### Finding the share of Te replaced by S that gives Bi2Sb2Te3Se3 (Cm) a target lattice parameter c

Using PET-MAD-S 1.6+D3(BJ) in UPET 0.3.1, the share of Te replaced by S was adjusted from run to run to bring the lattice parameter c of Bi2Sb2Te3Se3 (Cm) to 7.101 Å, within 0.020 Å. The available settings are limited to 0, 33.3, 66.7 and 100 %.

Run 1 is at 100 % and gives 6.979 Å.

An undershoot at the very first run, which used the outermost setting, leaves a single direction open. Moving one step in that direction, to 66.7 %, gives 7.103 Å.

This meets the target within the tolerance, and the search finished after two runs.